# Tuning the minimum optical phonon frequency of Sb2TeSe2 (R-3m) by biaxial strain in the (0001) plane

Question: at which biaxial strain in the (0001) plane does the minimum optical phonon frequency of Sb2TeSe2 (R-3m) come to 36.40 cm⁻¹, within 2.00 cm⁻¹? I answer it with r2SCAN+rVV10 calculations in VASP 6.6.1. I have no settings other than -2, -1, 0, +1 and +2 % to work with.

I begin with 0 % and get 51.97 cm⁻¹. Too high, direction unknown. I try +1 % and get 43.14 cm⁻¹. From a straight line through the last two runs: about +1.8 %. Next run at +2 %, the closest I can use. Result: 32.23 cm⁻¹. Neither +1 % nor +2 % is within the tolerance, although the target falls between their results. Closest: +2 %, giving 32.23 cm⁻¹. Linear interpolation puts 36.40 cm⁻¹ at about +1.6 %.

The table lists every run so far, in the order of execution.

| strain (%) | min. optical phonon at Γ (cm⁻¹) |
|---|---|
| 0 | 51.97 |
| 1 | 43.14 |
| 2 | 32.23 |